Calculations with EAM in LAMMPS 22 Jul 2025 are used to find the biaxial strain in the (010) plane at which the in-plane stress of Fe3Ni3Pt2 (Pmmm) is -1.446 GPa, within 0.100 GPa. Only the settings -1, -0.5, +0.5 and +1 % are accessible to the calculations.

The initial run is made at -0.5 % and yields -0.664 GPa.

The current value is too high. It is known that more stretching needs more tensile stress. The search therefore moves to -1 %, which yields -1.416 GPa.

The result is within the tolerance, so the search is complete after two runs.